Searching crystals of four elements for a target shear modulus

The question is which of 11 crystals of four elements has a shear modulus of 30.4 GPa, within 3.0 GPa. The shear modulus is calculated with MACE-MPA-0+D3(BJ) in MACE 0.3.16, one candidate at a time. Each candidate has a known formation energy from previous calculations. The table shows these values.

```json
[
  {"candidate": "K2BiSbO4", "structure": "C2", "formation energy (eV/atom)": -1.680},
  {"candidate": "MgAl4CdO8", "structure": "F-43m", "formation energy (eV/atom)": -2.909},
  {"candidate": "ScGaIn2Sb4", "structure": "P3m1", "formation energy (eV/atom)": -0.117},
  {"candidate": "Ca2ScBiO6", "structure": "R-3", "formation energy (eV/atom)": -2.679},
  {"candidate": "Ga3In3TeSe5", "structure": "Cm", "formation energy (eV/atom)": -0.503},
  {"candidate": "ScNbSi2O8", "structure": "I-4m2", "formation energy (eV/atom)": -3.048},
  {"candidate": "ZnSnAsP", "structure": "I2_12_12_1", "formation energy (eV/atom)": -0.155},
  {"candidate": "Y2Al3GaN6", "structure": "Cm", "formation energy (eV/atom)": -1.295},
  {"candidate": "SiGe2SnO8", "structure": "Cmmm", "formation energy (eV/atom)": -2.100},
  {"candidate": "Al2In2Bi3P", "structure": "Pmm2", "formation energy (eV/atom)": 0.035},
  {"candidate": "LuYAl2O6", "structure": "P-3m1", "formation energy (eV/atom)": -3.510}
]
```

Candidates are chosen with one trend in mind. In earlier results for crystals of four elements, those with a higher formation energy mostly show a lower shear modulus.

Candidate one is Y2Al3GaN6. Its calculated shear modulus is 54.9 GPa. The last result is too high. A higher formation energy should help, so ZnSnAsP (−0.155 eV/atom) is calculated. It gives 29.2 GPa. This crystal is the one that was searched for.